### Candidates among crystals of space group P3m1 for a specified maximum zone-centre phonon frequency without LO shift

Question: which of 11 crystals of space group P3m1 reaches a maximum zone-centre phonon frequency without LO shift of 367.7 cm⁻¹, within 20.0 cm⁻¹? I compute candidates one by one using PBEsol in the unnamed plane-wave code.

Known bulk moduli from earlier calculations, one per candidate:

```
candidate     bulk modulus (GPa)
Zn2CdO3                   125.29
InAu2SnSb                  74.67
Al5InPN5                  153.42
Ga2SbAsN2                  89.67
Al3SbAs2                   64.21
Ti2AlRu                   141.59
Ge7C                       77.85
TiWN                      273.49
Zn4Hg2Te3Se3               51.38
In6Sb3As2P                 49.15
MgZn3Te2Se2                50.66
```

Within crystals of space group P3m1, earlier results link a higher bulk modulus to a higher maximum zone-centre phonon frequency without LO shift in most cases. I let this steer the search.

My first run is for Zn4Hg2Te3Se3. The maximum zone-centre phonon frequency without LO shift is 227.3 cm⁻¹. Too low. I pick Ga2SbAsN2, with a higher bulk modulus of 89.67 GPa, and get 560.2 cm⁻¹. A straight line through the last two results puts the target at a bulk modulus of about 67.53 GPa. Of those left, Al3SbAs2 comes nearest (64.21 GPa), and it gives 367.2 cm⁻¹. This is the crystal I was looking for, so the search ends here.